# Finding the biaxial strain in the (010) plane that gives ZrSi2O6 (C222) a set density

The density of ZrSi2O6 (C222) depends on the biaxial strain in the (010) plane. We look for the setting that gives 2.545 g/cm³, within 0.004 g/cm³. Each run uses PBE in Quantum ESPRESSO. Only a fixed set of settings is available: 0, +1.5, +3 and +4.5 %.

The first run, at 0 %, gives 2.576 g/cm³.

Here stretching a crystal usually lowers its density. Our result is too high, so +3 % is the sensible next step. It yields 2.519 g/cm³.

We draw a straight line through the last two results. It hits the target near +1.6 %. We run at +1.5 %, the closest setting, and get 2.546 g/cm³.

This is close enough. We end the search here.